# Selecting from crystals that contain thallium by volume per atom

This section searches 13 crystals that contain thallium for a volume per atom of 16.67 Å³, within 0.60 Å³. Each candidate is calculated in turn with PBEsol in the unnamed plane-wave code.

For every candidate, the mean atomic mass is already known. It is given in the table below.

```
candidate          mean atomic mass (u)
Tl2Au (I4/mcm)                    201.9
YTlTe2 (I4/mcm)                   137.1
Tl3AsSe3 (R3m)                    132.1
VTlO3 (Pbcm)                       60.7
Cr2Tl (I4/mmm)                    102.8
ZrTlCuN2 (P-4m2)                   77.4
LaZnTl (P6_3/mmc)                 136.2
ScTlTe2 (I4/mcm)                  126.1
Tl2TeS4 (I4/m)                     94.9
TlIr2Sn2 (P-3m1)                  165.2
TlHgTe (Pnma)                     177.5
TlS (I4/mcm)                      118.2
YTlAgAuO4 (P3m1)                   82.8
```

Within crystals that contain thallium, the volume per atom is mostly larger where the mean atomic mass is higher. This rule from earlier results directs the search.

1. The search starts with LaZnTl. The result is 25.13 Å³.
2. The value is above the target. The next candidate should have a lower mean atomic mass. ZrTlCuN2 has 77.4 u, and it gives 17.63 Å³.
3. A linear estimate from the last two results gives a mean atomic mass of about 69.9 u. The closest remaining candidate is VTlO3, with 60.7 u. Its result is 16.31 Å³.

This value is close enough to the target. No further crystal is checked.